### Which of the crystals that contain hafnium has the elastic constant C11 we want

Here we have 14 crystals that contain hafnium, and we want the one whose elastic constant C11 is 75.58 GPa, give or take 6.00 GPa. The elastic constant C11 of each candidate gets calculated with PBE+D3(BJ) in VASP, one after the other. From earlier calculations we already know the formation energy of each candidate:

```
candidate          formation energy (eV/atom)
HfTeSe (P3m1)                           -1.07
HfO2 (CdI2 type)                        -3.36
Hf2TiSe6 (P-3m1)                        -1.25
ZrHfSe4 (P-3m1)                         -1.34
HfSiSe (P4/nmm)                         -1.10
Hf2Se3S (P3m1)                          -1.43
HfTe2 (CdI2 type)                       -0.82
ZrHf2Se5S (P3m1)                        -1.39
HfAsI (P3m1)                            -0.82
Hf3SeS5 (P3m1)                          -1.64
Hf3Se2S4 (P-3m1)                        -1.57
HfTeS (R3m)                             -1.08
HfTiS4 (P-3m1)                          -1.53
Zr3HfSe8 (P-3m1)                        -1.34
```

Earlier results for crystals that contain hafnium show that those with a higher formation energy mostly have a lower elastic constant C11, so we use that to choose.

The search opens with Hf2Se3S, with an elastic constant C11 of 127.63 GPa.

The value is too high. A crystal with a higher formation energy is taken next, HfTeSe (-1.07 eV/atom), and gives 88.81 GPa.

That is too high, so a crystal with a higher formation energy comes next: HfTe2, with a formation energy of -0.82 eV/atom. It gives 78.75 GPa.

Here we have it: this crystal is the one we wanted.